**How the share of Ta replaced by Sb sets the volume per atom of NaTaO3 (cubic perovskite)**

In this example, the question is at which share of Ta replaced by Sb the volume per atom of NaTaO3 (cubic perovskite) reaches 12.42 Å³, within 0.01 Å³. To answer it, we run calculations with SevenNet-l3i5 in SevenNet. For this question, the allowed settings are 0, 33.3, 66.7 and 100 %. A run at any other setting is not possible.

At 66.7 %, the first run comes out at 12.46 Å³. That is too high. With only one run, we do not yet know which way to go, so a second run is made at 100 %. It gives 12.42 Å³. Here the result matches the target of 12.42 Å³ within the tolerance, and the search ends.